Finding the strain along [001] under uniaxial stress that gives Tl2BiSb (P4/mmm) a chosen uniaxial stress

We look for the strain along [001] under uniaxial stress that brings the uniaxial stress of Tl2BiSb (P4/mmm) to -0.7 GPa, within 0.1 GPa, using LDA calculations in CP2K. The accessible settings are limited to -2, -1, +1 and +2 %.

A first run at +2 % yields 0.5 GPa.

-1 % is chosen next, because the value is too high and more stretching needs more tensile stress. It gives -0.3 GPa.

By a straight line through the last two points, the target lies at about -2.5 %. -2 % is nearest and gives -0.7 GPa.

The result is close enough to -0.7 GPa, and the search is complete after three runs.

Summary of all runs, in chronological order:

```
strain (%),uniaxial stress (GPa)
2,0.5
-1,-0.3
-2,-0.7
```